Determination of the share of Ge replaced by C at which Si3Ge3N8 (Pm) attains a target volume per atom

The aim was to find the share of Ge replaced by C at which the volume per atom of Si3Ge3N8 (Pm) reached 10.0 Å³ within 0.2 Å³. This was determined from PBEsol calculations in GPAW. The grid of settings comprised 0, 33.3, 66.7 and 100 % only.

A first calculation was made at 100 % and gave 8.3 Å³. The starting run was made at the end of the available range, and its value was too low. Only settings on one side were left, and 33.3 % was tried next. It gave 10.4 Å³. Since the results at 33.3 % and 100 % bracketed the target, 66.7 % was chosen next and gave 9.3 Å³. Between 33.3 % and 66.7 %, two adjacent settings, the results enclosed the target of 10.0 Å³, but neither came within the tolerance. The closer of the two was 33.3 %, which gave 10.4 Å³. By linear interpolation, the target would be reached at about 45 %.